Films with (010) faces: locating a crystal with a chosen electron affinity

We search 10 films with (010) faces for an electron affinity of 6.62 eV. The tolerance is 0.10 eV. Candidates are calculated one after the other with PBE in GPAW 26.7.0. Structural relaxation was done separately, with PBEsol.

The band gap of the candidates, from earlier calculations, is listed below.

```
candidate       crystal structure    film  band gap (eV)
Si2N2O(010)                Cmc2_1  11.0 Å            3.3
Si2GeSnC2(010)                 Cm   3.4 Å            1.3
Y2HfSiO7(010)                  Cm   9.2 Å            3.9
AlInAsP(010)                   Pm  14.3 Å            0.9
SnS(010)                     Pnma   8.0 Å            1.1
TiGeO4(010)                  Cmmm   9.6 Å            0.8
CaPbF4(010)                P2_1/m   7.5 Å            4.7
GaHO2(010)                   Pnma   4.5 Å            2.8
GaCuSeS(010)                   Cc   7.7 Å            1.3
AlGa5P6(010)                   Cm  17.3 Å            1.1
```

Earlier results for films with (010) faces show that a larger band gap mostly goes with a smaller electron affinity. This guides the choice. A first calculation, for Y2HfSiO7(010), gives 1.75 eV. Since this is too low, a crystal with a smaller band gap is taken next: TiGeO4(010), with a band gap of 0.8 eV, which gives 6.62 eV. The result is close enough to 6.62 eV, so this is the crystal looked for.